Volume per atom of RuMo (WC type) as a function of pressure

The question addressed is at which pressure the volume per atom of RuMo (WC type) comes to 14.593 Å³, within 0.020 Å³. It is answered with r2SCAN calculations in VASP. The available settings are limited to 0, 2.5, 5 and 7.5 GPa.

A value of 14.233 Å³ results from the initial run at 7.5 GPa.

The value obtained so far is too low. Since pressure lowers the volume per atom, 2.5 GPa was run next, and 14.459 Å³ was obtained.

A straight-line estimate through the last two points gives about -0.5 GPa. The nearest available setting is 0 GPa, and it yields 14.579 Å³.

The target of 14.593 Å³ is thereby met within the tolerance. No further runs are needed.